For Mn3CdTe4 (P-3m1), the density should reach 6.90 g/cm³, within 0.04 g/cm³. The pressure needed is found with PBE in VASP. Calculations are available only at 0, 1.5, 3, 4.5 and 6 GPa.

Starting at 0 GPa, the value is 6.50 g/cm³. The value so far is too low. Since pressure raises the density, the next setting is 3 GPa, which gives 6.88 g/cm³. This is within the tolerance, so the search ends after two runs.